Matching a wanted formation energy within crystals of three elements: a computational search

Using SevenNet with SevenNet-0, we calculate the formation energy of 11 crystals of three elements, one at a time, until one reaches -0.14 eV/atom within 0.03 eV/atom.

We list the known mean atomic mass for each candidate here.

| candidate | mean atomic mass (u) |
|---|---|
| W3Si5Ge (Fmm2) | 84.95 |
| Ge2SiN4 (Cc) | 32.77 |
| HfVW (Imma) | 137.76 |
| VNiSi (half-Heusler) | 45.91 |
| Ge3Sn2Pb3 (Pm) | 134.61 |
| CoCuW2 (P4/mmm) | 122.54 |
| TiVCo2 (Pmm2) | 54.17 |
| ReW2Mo (Ama2) | 162.46 |
| AlIn2Sb3 (P3m1) | 103.65 |
| LiFeSe2 (I4_1/amd) | 55.18 |
| MgTi2O5 (Cmcm) | 25.00 |

Earlier results for crystals of three elements show that those with a higher mean atomic mass mostly have a higher formation energy, which guides our choice among them.

HfVW comes first, and its formation energy is -0.18 eV/atom. The result is below the target. Next is ReW2Mo, with a higher mean atomic mass of 162.46 u, giving -0.13 eV/atom. With this result the crystal meets the target of -0.14 eV/atom, and we stop after two runs.